For HgBiO2 (P6_3/mmc), where does the volume per atom hit 19.70 Å³, to within 0.07 Å³, as we vary the pressure? We find out with BLYP in SIESTA 5.4.2. Keep in mind, though, that runs are possible at 0, 1.5, 3 and 6 GPa and nowhere in between.

First we try 0 GPa. That gives 20.46 Å³. The value so far is too high, and since pressure lowers the volume per atom, the next setting to try is 1.5 GPa, which gives 20.05 Å³. A straight line through the last two runs reaches the target at about 2.8 GPa. The nearest setting we can use is 3 GPa, and it gives 19.68 Å³. That is close enough, and with three runs made the search is finished.